## Finding a target mean nearest-neighbour distance among crystals that contain tantalum

I looked among 15 crystals that contain tantalum for a mean nearest-neighbour distance of 1.98 Å, within 0.03 Å. The mean nearest-neighbour distance was calculated for one candidate after another, with LDA in Quantum ESPRESSO.

For all candidates, the mean atomic mass was known beforehand. It is listed here.

| candidate | mean atomic mass (u) |
|---|---|
| TaPt (P4/mmm) | 188.0 |
| TiTaPN (I-4m2) | 68.4 |
| TaNbGe (P3m1) | 115.5 |
| TaNbIn2O8 (I-4m2) | 52.6 |
| TaAlO4 (Cmmm) | 45.3 |
| TaC (NiAs type) | 96.5 |
| TaRuN (P4/nmm) | 98.7 |
| Hf4Ta3 (Imm2) | 179.5 |
| TaNbW2Mo2 (Amm2) | 138.9 |
| TaCo3 (Cu3Au type) | 89.4 |
| TaVO5 (Pm) | 44.6 |
| ZrTaSi2 (R-3m) | 82.1 |
| Ta2O5 (Pmmn) | 63.1 |
| YTaS4 (P2/c) | 66.3 |
| TaAlWMo (F-43m) | 121.9 |

I relied on a trend seen in earlier results for crystals that contain tantalum: where the mean atomic mass is higher, the mean nearest-neighbour distance is mostly larger as well. I started with TaAlO4, which gives 1.93 Å. Too low, so I looked for a higher mean atomic mass and took TaNbIn2O8 (52.6 u). The result is 1.98 Å. This crystal is the one I was looking for.